Sought is the biaxial strain in the (0001) plane at which Al2GaInP4 (R3m) has a maximum zone-centre phonon frequency without LO shift of 410.43 cm⁻¹ (within 0.60 cm⁻¹). Calculations with GFN1-xTB in tblite are used for this. Runs may be carried out at -3, -2, -1 and 0 %, and at no other settings.

At 0 %, a value of 406.53 cm⁻¹ is found in the first run.

Too low a value was returned by the first run, made at an extreme setting. This left settings on a single side, of which -1 % was taken next. It gave 410.08 cm⁻¹. This result is accepted, as it falls within the tolerance of the target. The search required two runs.